The task is to find, among 9 crystals that contain magnesium, a crystal whose formation energy is -0.4964 eV/atom within 0.0800 eV/atom. Each candidate is calculated in turn with PBEsol, using Quantum ESPRESSO.

We begin with the mean nearest-neighbour distance of each candidate, known from previous calculations and set out below.

| candidate | structure | mean nearest-neighbour distance (Å) |
|---|---|---|
| Mg3Zn2CdO6 | Pm | 1.9854 |
| YMgRu | Cmcm | 2.7547 |
| Mg3Zn2O5 | I4/mmm | 2.1101 |
| Mg3CdAg4 | Im-3m | 2.8467 |
| Mg2Si | antifluorite | 2.7384 |
| MgZr2PbO6 | P4/mmm | 2.2065 |
| MgZnO2 | F-43m | 1.9681 |
| MgZn2Cd2Te5 | Imm2 | 2.7054 |
| MgCdSeS | Pmm2 | 2.5050 |

In earlier results for crystals that contain magnesium, those with a larger mean nearest-neighbour distance have mostly had a higher formation energy, so we choose candidates with this in mind. Starting with Mg3Zn2CdO6, the calculation gives -1.9648 eV/atom. To bring the value up, we move to MgCdSeS, whose mean nearest-neighbour distance of 2.5050 Å is larger. Its result is -0.9464 eV/atom. A straight line through the last two results puts the target at a mean nearest-neighbour distance of about 2.7346 Å. Of the candidates left, Mg2Si (2.7384 Å) comes nearest, and it gives -0.1547 eV/atom. From a linear estimate, a mean nearest-neighbour distance of about 2.6377 Å should hit the target. Of the remaining crystals, MgZn2Cd2Te5 is closest at 2.7054 Å, and its result is -0.4548 eV/atom. This is the crystal that meets the target of -0.4964 eV/atom, and we stop after four runs.